### Target minimum optical phonon frequency among crystals of space group R3m

Which of 12 crystals of space group R3m has a minimum optical phonon frequency of 55 cm⁻¹, within 3 cm⁻¹? I calculate the minimum optical phonon frequency with PET-OMAD-S+D3(BJ) in UPET, one candidate at a time. I list below the mean nearest-neighbour distance of each candidate, as known from earlier calculations.

```
candidate    mean nearest-neighbour distance (Å)
InAs3Se3S3                                 2.578
GaAlP2                                     2.339
GaAlSb2                                    2.620
Y2Al2Ga3N7                                 2.142
GaAlAs2                                    2.430
GaAlN2                                     1.895
Al4InP5                                    2.360
Al2GaIn2As5                                2.476
ScSbSe3                                    2.682
Si7SnC8                                    1.885
Cd2TeSe                                    2.649
Si4SnC5                                    1.894
```

Earlier results for crystals of space group R3m show that those with a larger mean nearest-neighbour distance mostly have a lower minimum optical phonon frequency. I used this to choose among the candidates.

My first calculation is for Cd2TeSe and gives 24 cm⁻¹. The last result falls short, so I turn to GaAlAs2, whose mean nearest-neighbour distance of 2.430 Å is smaller. This gives 56 cm⁻¹. GaAlAs2 gives 56 cm⁻¹ and so meets the target of 55 cm⁻¹, after two runs in all.